Aim: among 14 crystals that contain tin, find one with a density of 4.55 g/cm³, within 0.20 g/cm³. Candidates are calculated one by one with PBEsol in the unnamed code.

Listed below, the mean atomic mass of every candidate, known beforehand.

| candidate | structure | mean atomic mass (u) |
|---|---|---|
| Si6GeSn3C2 | P3 | 51.8 |
| Ni5Sn | R32 | 68.7 |
| AuSn4 | Ccce | 134.4 |
| Na9Sn4 | Cmcm | 52.4 |
| SnPb5Se2S4 | P1 | 120.1 |
| Mg2Cd3Sn3O8 | C2 | 54.4 |
| Ni3Sn2O2 | R-3m | 63.6 |
| Y4Pt4GeSn3 | P-43m | 130.4 |
| Cd4Sn2Te3Se3 | Cm | 108.9 |
| CoIr3Sn4 | R3 | 138.8 |
| SnC7 | Cm | 25.3 |
| Sn4C3O | R-3m | 65.9 |
| Y4Pt4Ge3Sn | P-43m | 122.7 |
| Mg2TiSnO6 | Pmm2 | 31.1 |

Guide for the search: in crystals that contain tin, earlier results pair a higher mean atomic mass mostly with a higher density.

Starting with AuSn4, the density comes out as 8.96 g/cm³.

A lower mean atomic mass should lower the result. Candidate Ni5Sn (68.7 u) gives 9.70 g/cm³.

Contrary to the expected trend, Ni5Sn ends up further from the target. The mean atomic mass does not account for everything. Since the value is above the target, SnC7 follows, with its lower mean atomic mass of 25.3 u. It gives 4.08 g/cm³.

Straight-line estimate: mean atomic mass 28.9 u. Next: Mg2TiSnO6, at 31.1 u. Result 3.95 g/cm³.

Against the rule of thumb, Mg2TiSnO6 lands further from the target. The mean atomic mass alone does not decide the result. Being below the target, this result points to a crystal with a higher mean atomic mass. Si6GeSn3C2, whose mean atomic mass is 51.8 u, gives 4.49 g/cm³.

This crystal is the one sought. Search complete.